At which thickness of a film with (11-20) faces does the ionisation energy of KBrO3 (R3m) come to 6.47 eV, within 0.01 eV? Calculations with PBEsol, run in the unnamed code, are used to find out. The settings open to calculation are limited to 5.9, 8.9, 11.8 and 14.8 Å.

A first run at 5.9 Å yields 6.65 eV.

With the first result too high at an end of the range, only one side of the settings was left to try. Setting 11.8 Å came next and yielded 6.53 eV.

This moved towards the target but fell short. A run further on, at 14.8 Å, gives 6.47 eV.

That is close enough to the target of 6.47 eV, and the search stops after three runs.